The target is a formation energy of -0.42 eV/atom, within 0.06 eV/atom. The candidates are 9 crystals that contain ruthenium. Each is calculated in turn with PBE in VASP. From earlier calculations we have the following mean nearest-neighbour distances.

<table>
<tr><th>candidate</th><th>structure</th><th>mean nearest-neighbour distance (Å)</th></tr>
<tr><td>TaRu2</td><td>cubic Laves</td><td>2.6932</td></tr>
<tr><td>NiRuSi4</td><td>C2/m</td><td>2.3465</td></tr>
<tr><td>Al8PtRh2Ru</td><td>C2/m</td><td>2.5366</td></tr>
<tr><td>Co8RhRu</td><td>P3m1</td><td>2.4909</td></tr>
<tr><td>Al2CuPtRu2</td><td>P4mm</td><td>2.5756</td></tr>
<tr><td>RbLaRu2O6</td><td>P4/mmm</td><td>2.1293</td></tr>
<tr><td>CaRu2PbO6</td><td>I-42m</td><td>2.1023</td></tr>
<tr><td>Al3NiCuRu3</td><td>Amm2</td><td>2.5530</td></tr>
<tr><td>ScRuBi2O6</td><td>R3</td><td>2.1302</td></tr>
</table>

Earlier results for crystals that contain ruthenium show a pattern. Those with a larger mean nearest-neighbour distance mostly have a higher formation energy. This guides the choice.

TaRu2 is calculated first. Its formation energy is -0.05 eV/atom.

The value is too high. We choose Al2CuPtRu2, whose mean nearest-neighbour distance is smaller, at 2.5756 Å. It returns -0.34 eV/atom.

The last two results define a straight line. It reaches the target at a mean nearest-neighbour distance of roughly 2.5432 Å. The nearest candidate left is Al8PtRh2Ru, at 2.5366 Å, which gives -0.64 eV/atom.

Draw a straight line through the last two points. It meets the target near a mean nearest-neighbour distance of 2.5652 Å. Al3NiCuRu3 is closest, at 2.5530 Å, and yields -0.41 eV/atom.

This crystal fits. The search is complete after four runs.